For Ga2CuAuO4 (P-6m2), the pressure is varied until the density is within 0.020 g/cm³ of 8.748 g/cm³. All runs use r2SCAN in VASP 6.6.1. Runs exist for 0, 3, 6 and 9 GPa only. Other settings are not covered.

A first calculation at 0 GPa gives 8.351 g/cm³.

Value so far: too low. Physically, pressure raises the density. The search therefore moves to 6 GPa, with the result 8.625 g/cm³.

The last two runs, joined by a straight line, give an estimate of 8.7 GPa. At 9 GPa, the nearest setting available, the result is 8.753 g/cm³.

With 8.753 g/cm³ at 9 GPa, the target of 8.748 g/cm³ is met after three runs.

Table of runs, in the order performed:

```
pressure (GPa)  density (g/cm³)
0                         8.351
6                         8.625
9                         8.753
```